**Search over biaxial strain in the (001) plane for a target volume per atom of Ga2CdSe4 (I-4)**

This search looked for the biaxial strain in the (001) plane that brought the volume per atom of Ga2CdSe4 (I-4) to 25.598 Å³, within 0.040 Å³, using PET-OMAD-S calculations in UPET. No runs were possible at settings other than 0, +1.5, +3 and +4.5 %.

The first run, at 0 %, gave 25.284 Å³.
The value so far was too low. Since stretching a crystal usually gives it more volume, the next run used +3 %, which gave 25.903 Å³.
A linear estimate from the last two runs put the target at about +1.5 %, so the next run was at +1.5 %, the closest setting available. It gave 25.607 Å³.
Since this lay within the tolerance, the search was complete.

The following table records every run described above, in order of execution.

| strain (%) | volume per atom (Å³) |
|---|---|
| 0 | 25.284 |
| 3 | 25.903 |
| 1.5 | 25.607 |